Biaxial strain in the (001) plane as a control on the volume per atom of Sc3InN4 (Cmmm)

Using PET-OMat-S in UPET, we searched for the biaxial strain in the (001) plane giving a volume per atom of 12.14 Å³ for Sc3InN4 (Cmmm), to within 0.04 Å³. Runs were possible only at -2.4, -1.2, 0, +1.2 and +2.4 %.

Starting at -2.4 %, we obtained 11.48 Å³. 0 % came next and gave 11.90 Å³. It was chosen because the value had been too low and stretching a crystal usually gives it more volume.

Following a straight line through the previous two runs to about +1.4 %, we ran at the nearest setting, +1.2 %, and obtained 12.12 Å³. This met the target of 12.14 Å³ within the tolerance after three runs in total.